## Setting the band gap of NaBH4O4 (P2_1/c) through the pressure

Calculations with LDA in GPAW 26.7.0 are used to find at which pressure the band gap of NaBH4O4 (P2_1/c) comes to 4.976 eV, within 0.010 eV. The geometries used here come from a prior PBE+D3(BJ) relaxation. The choice of setting is limited to 0, 0.5, 1 and 2 GPa.

We start at 2 GPa. The result is 5.077 eV.

The first run used a setting at one end of the range. Its result was too high. Only settings on one side remain, so the next run uses 1 GPa. It gives 4.977 eV. This value is within the tolerance of the target. The search took two runs in total.